The aim was to find the pressure at which the mean nearest-neighbour distance of MgZnIn4O8 (F-43m) came to 2.0636 Å, within 0.0020 Å. The runs used PET-OMat-S+D3(BJ) in UPET 0.3.1. Only a fixed set of settings was available for the simulations: 0, 3, 6 and 9 GPa.

A first calculation at 0 GPa yielded 2.0812 Å. The value so far was too high. Since pressure usually brings the atoms closer together, the next run used 3 GPa, which gave 2.0636 Å. That settled it. The result lay within the tolerance, and two runs had been enough.